A refractive index at 589 nm of 3.182, within 0.030, was sought among 9 crystals that contain phosphorus by calculating one candidate at a time with HSE06 in VASP.

For each candidate, the minimum direct gap is known from previous calculations and is shown in the table below.

```
candidate           minimum direct gap (eV)
CdGeP2 (I-42d)                          1.7
CuSiPS (R3m)                            1.9
MgPbP2 (I-42d)                          1.1
Al3B3SbP2N3 (P31m)                      1.3
MgBe3Ge4P8 (C2)                         1.9
ZnSnP2 (I-42d)                          1.7
BP (zinc blende)                        4.4
Mg2PN3 (Cmc2_1)                         5.8
Mg2AsP7 (P1)                            1.3
```

Earlier results for crystals that contain phosphorus show that those with a larger minimum direct gap mostly have a lower refractive index at 589 nm. This relation was used to guide the choice of candidates. The search was begun with Mg2AsP7, for which 3.273 was obtained. The target having been exceeded, CdGeP2 was chosen for its larger minimum direct gap of 1.7 eV. Its calculation gave 3.513. The calculation for CdGeP2 contradicted the rule of thumb by moving away from the target. Other factors besides the minimum direct gap are therefore involved, and the search was continued. As the value exceeded the target, MgBe3Ge4P8, whose minimum direct gap is larger at 1.9 eV, was calculated next and gave 3.166. The search was accordingly concluded, this crystal being the one that was looked for.